**Locating a wanted density among crystals that contain nickel**

The question addressed here is which of 10 crystals that contain nickel has a density of 9.49 g/cm³, within 0.20 g/cm³. The density is calculated with PBE in VASP 6.6.1 for one candidate at a time.

The table below lists the candidates together with their mean atomic mass, which is already known.

| candidate | structure | mean atomic mass (u) |
|---|---|---|
| BeNi | CsCl type | 33.85 |
| VNi2 | Immm | 56.11 |
| Hf2NbNiSi4 | Pm | 77.61 |
| Al8CoNi7 | Pmmm | 42.85 |
| NiPd2Si6 | I4/mmm | 48.89 |
| FeNiB2 | Amm2 | 34.04 |
| CoNiSi4 | R-3m | 38.33 |
| CoNiPd | I4mm | 74.68 |
| Co3Ni3Ru2 | P4mm | 69.38 |
| Co2NiPdO4 | P2/m | 43.37 |

For crystals that contain nickel, earlier results indicate that a higher mean atomic mass mostly comes with a higher density. This relation is used to direct the search.

The search opens with FeNiB2, for which the density comes to 7.05 g/cm³. The result is too low, so a candidate with a higher mean atomic mass is needed, and Co3Ni3Ru2, at 69.38 u, gives 9.85 g/cm³. Because the value exceeds the target, VNi2 is tried next, since its mean atomic mass of 56.11 u is lower. It returns 8.13 g/cm³. Across the three runs carried out, no crystal met the requirement. The guiding rule and the values already obtained indicate that the desired mean atomic mass should lie between 56.11 u and 69.38 u, and because none of the untried candidates falls inside these bounds, the search was brought to an end. The nearest value was found for Co3Ni3Ru2, namely 9.85 g/cm³.